Aim: among 8 crystals of two elements, find one with a Debye temperature of 173 K, within 20 K. Candidates are calculated one by one with PET-MAD-S 1.6 in UPET.

The table lists the mean nearest-neighbour distance for each candidate, taken from earlier calculations.

| candidate | structure | mean nearest-neighbour distance (Å) |
|---|---|---|
| Si7C5 | Cm | 1.867 |
| Al7Ir | Cmmm | 2.735 |
| NbCu5 | P6_322 | 2.558 |
| BaIn3 | Cu3Au type | 3.530 |
| ZrAg | P4/mmm | 3.029 |
| TeO3 | R-3c | 1.932 |
| AuPb4 | Ccce | 2.990 |
| Na3P | I4/mmm | 2.987 |

For crystals of two elements, earlier results link a larger mean nearest-neighbour distance with a lower Debye temperature in most cases. That trend steers the choice of candidate.

Starting with Si7C5, the result is 874 K.

That is too high, so next comes a crystal with a larger mean nearest-neighbour distance: BaIn3, at 3.530 Å. It gives 182 K.

The crystal matches the target of 173 K, so no further crystals need checking.